The question is which biaxial strain in the (001) plane brings the band gap of Bi2Sb2Te3Se3 (Pm) to 0.416 eV, within 0.007 eV. Calculations with HSE06 in VASP 6.6.1 answer it. Before these calculations, each structure was relaxed with PBE+D3(BJ). The set of possible settings is limited to -1.5, -1, -0.5 and 0 %.

The search starts at 0 %. The result is 0.366 eV. The first setting lay at the edge of the range. The resulting value was too low. The search could only continue in one direction. It continued with −1 %. The value there is 0.460 eV. A straight line through the last two results points to roughly −0.53 %. The next run uses −0.5 %, the nearest setting. It yields 0.413 eV. This matches the target within the tolerance. The search ends here.